Among 13 crystals that contain zinc, one with a volume per atom of 9.7 Å³, within 0.6 Å³, is sought. Candidates are calculated one at a time with LDA in SIESTA. The table lists the known mean atomic mass of every candidate.

| candidate | structure | mean atomic mass (u) |
|---|---|---|
| Mn2ZnAu | P4/mmm | 93.1 |
| Zn3SeS2 | Cc | 56.5 |
| Mg2ZnCdSO3 | Pm | 38.3 |
| ZnSn2O3 | P4/nmm | 58.5 |
| HfZnGeSnO6 | R3 | 53.1 |
| TaZn3 | Cu3Au type | 94.3 |
| Zn3CdO4 | P3m1 | 46.6 |
| Mg2ZnCdO4 | R-3m | 36.3 |
| ZnHgPI | Pmm2 | 106.0 |
| ZnAlGa3CdO8 | R3m | 38.7 |
| ZnCd2Se3 | P3m1 | 87.9 |
| ZnSnO2 | I4mm | 54.0 |
| LiZnSb | P6_3mc | 64.7 |

In earlier results for crystals that contain zinc, mean atomic mass and volume per atom mostly rise together, a higher mean atomic mass coming with a larger volume per atom. The next candidate is chosen accordingly. The first result, for ZnSnO2, is 15.7 Å³. This is more than the target, which points toward a lower mean atomic mass. Mg2ZnCdO4, with 36.3 u, gives 10.0 Å³. This is the crystal that was looked for, and the search ends.